**A wanted substitution energy among point defects in crystals that contain palladium**

Task: among 10 point defects in crystals that contain palladium, find one with a substitution energy of 0.458 eV, within 0.060 eV. I compute one candidate at a time, using PBE in VASP 6.6.1.

Each candidate's change in volume per atom, taken from earlier calculations, is shown below.

| candidate | crystal structure | defect | change in volume (%) |
|---|---|---|---|
| PdPtSi | half-Heusler | Ni-doped, cell of 24 atoms | -1.11 |
| PdPt3Si4 | Pm | Ag-doped, cell of 32 atoms | 0.85 |
| MnPd | CsCl type | Pt-doped, cell of 32 atoms | 0.28 |
| Tl2PdCl4 | P4/mmm | Pb-doped, cell of 28 atoms | -3.36 |
| CaPd2Ge2 | I4/mmm | Bi-doped, −1.5% biaxial strain in the (001) plane, cell of 25 atoms | 2.36 |
| HfPd2 | I4/mmm | Pt-doped, cell of 27 atoms | 0.11 |
| ZnBe4Pd | F-43m | Al-doped, cell of 24 atoms | 0.14 |
| CdPd5Se | P4/mmm | Mg-doped, cell of 28 atoms | -0.65 |
| PdPtTe2Se2 | Pm | I-doped, cell of 24 atoms | 1.31 |
| PdAs2 | Pa-3 | Se-doped, cell of 24 atoms | 0.51 |

Previous results for point defects in crystals that contain palladium link change in volume per atom and substitution energy. Those with a larger change in volume per atom mostly have a higher substitution energy, and I choose on that basis.

I start with Al-doped ZnBe4Pd. Its substitution energy comes out at -0.576 eV. Below target. The next choice is Bi-doped CaPd2Ge2, with a larger change in volume per atom of 2.36 %, giving 0.903 eV. The last two results, joined by a straight line, point to a change in volume per atom of about 1.69 %. I pick I-doped PdPtTe2Se2, at 1.31 %, and get 0.438 eV. This is the crystal I was looking for.